**Finding the right biaxial strain in the (0001) plane for a target density in PtRh (R-3m)**

Using PBEsol in the unnamed code, I looked for the biaxial strain in the (0001) plane at which the density of PtRh (R-3m) equals 17.486 g/cm³ to within 0.030 g/cm³. I could only run the calculations at -1.6, -0.8, 0, +0.8 and +1.6 %, so the answer has to come from those settings.

I started at 0 % and got 17.331 g/cm³. So far the value was too low. It is well established that stretching a crystal usually lowers its density, so the next setting to try was -1.6 %, and it gave 17.648 g/cm³. Drawing a straight line through the last two results, I expect the target near -0.78 %. I ran the closest available setting, -0.8 %, and got 17.492 g/cm³. Since this is within the tolerance, there was no need for another run.